Picking one of the crystals that contain beryllium by its formation energy

The task is to find which of 14 crystals that contain beryllium has a formation energy of -3.470 eV/atom, within 0.100 eV/atom. The formation energy is calculated one candidate at a time with PET-MAD-S 1.6 in UPET. From earlier calculations, the mean nearest-neighbour distance of each candidate is already known:

| candidate | structure | mean nearest-neighbour distance (Å) |
|---|---|---|
| BeCu2 | cubic Laves | 2.4519 |
| BeF2 | P6_222 | 1.5447 |
| BeCuSn2As4 | I-4 | 2.3740 |
| LiBeSb | P6_3/mmc | 2.6160 |
| MgBe2N2 | P-3m1 | 1.8497 |
| CsRbNa2Be2F8 | P3 | 1.8409 |
| BeSiAs2 | R3m | 2.2775 |
| BeReN2 | P6_3/mmc | 1.9804 |
| NaBeAs | P6_3/mmc | 2.5121 |
| Be2SiSnAs4 | I-4 | 2.3179 |
| ZnBePb2As4 | P1 | 2.4088 |
| BeAg2GeS4 | I-42m | 2.2551 |
| Be2CdN2 | P-3m1 | 1.9144 |
| Be4SnSe4S | Imm2 | 2.2719 |

The choice is guided by earlier results for crystals that contain beryllium: in those, a larger mean nearest-neighbour distance mostly came with a higher formation energy.

Starting with BeSiAs2, the calculated formation energy is -0.243 eV/atom.

That is too high, so the next candidate should have a smaller mean nearest-neighbour distance: BeF2, with a mean nearest-neighbour distance of 1.5447 Å. It gives -3.516 eV/atom.

That is close enough to -3.470 eV/atom, so the search stops with this crystal.